In this exercise, the biaxial strain in the (0001) plane is varied until the density of In2AsN (P3m1) lies within 0.01 g/cm³ of 6.02 g/cm³. The density is calculated with PBE in Quantum ESPRESSO 7.5. For this exercise, the available settings are limited to -1.5, -0.75, 0, +0.75 and +1.5 %.

The first run, at 0 %, gives 5.97 g/cm³.

So far the result is too low, and it is known that stretching a crystal usually lowers its density. The search therefore continues with -1.5 % and obtains 6.08 g/cm³.

Next, a linear estimate from the last two runs gives about -0.68 %, so the run is made at -0.75 %. It gives 6.02 g/cm³.

With this, the result is within the tolerance and we stop after three runs.